This report covers a search among 13 crystals of four elements for an effective hole mass of 0.771 mₑ within 0.060 mₑ. Each candidate is calculated separately with WC in SIESTA. For each candidate, the band gap from earlier calculations is as follows.

\begin{tabular}{lr}
\hline
candidate & band gap (eV) \\
\hline
Be3HgSeS3 (P3m1) & 1.196 \\
CaMgHN (I-4m2) & 1.305 \\
Cs2GeSnBr6 (P4/m) & 0.360 \\
Al2Ga3InP6 (P3m1) & 0.945 \\
KLaZr2O6 (Amm2) & 3.007 \\
Al2GaInO6 (R3) & 3.005 \\
KMg4AsO3 (P-6m2) & 1.355 \\
ZnBeTeSe (P3m1) & 1.392 \\
MgZn2CdO4 (I-42m) & 0.900 \\
ZnAlInO4 (R3m) & 1.882 \\
MgCd2HgTe4 (Cm) & 0.757 \\
Sc2AlGaN4 (Cm) & 0.940 \\
Mg3HgSeS3 (P3m1) & 1.353 \\
\hline
\end{tabular}

The choice of candidates follows a trend seen earlier for crystals of four elements. Where the band gap is larger, the effective hole mass is mostly larger as well.

The first candidate is Be3HgSeS3. Its effective hole mass comes out as 0.631 mₑ.

Too low. Moving to a larger band gap, KMg4AsO3 (1.355 eV) is calculated and yields 0.780 mₑ.

The search ends here with this crystal. Total: two runs.